Finding a crystal with the right formation energy among crystals of space group P2 that contain silicon

We have 8 crystals of space group P2 that contain silicon, and we want the one whose formation energy comes to -0.8109 eV/atom, give or take 0.0700 eV/atom. Each candidate gets its own SevenNet-l3i5 calculation in SevenNet.

Here is the mean nearest-neighbour distance for each candidate, known from earlier calculations:

```
candidate     mean nearest-neighbour distance (Å)
ZrHfCoNi3Si4                                 2.38
TiNbVSi6                                     2.52
SiSnCO6                                      1.53
TiSiCO6                                      1.51
HfSiGe2O8                                    1.84
TiTaNbSi6                                    2.56
TiSiGeO6                                     1.69
NbVWSi6                                      2.52
```

We can use a trend from earlier results: among crystals of space group P2 that contain silicon, the mean nearest-neighbour distance and the formation energy mostly rise together. So when the formation energy should be higher, we pick a candidate whose mean nearest-neighbour distance is larger.

1. We start with TiSiCO6, and its formation energy comes out as -2.1977 eV/atom.
2. As the result falls short of the target, TiNbVSi6, with a larger mean nearest-neighbour distance of 2.52 Å, is calculated next and gives -0.5218 eV/atom.
3. If we draw a straight line through the last two points, the target sits near a mean nearest-neighbour distance of 2.35 Å. The nearest remaining candidate is ZrHfCoNi3Si4, at 2.38 Å, which gives -0.8005 eV/atom.

That matches the target of -0.8109 eV/atom, and we can stop after three runs.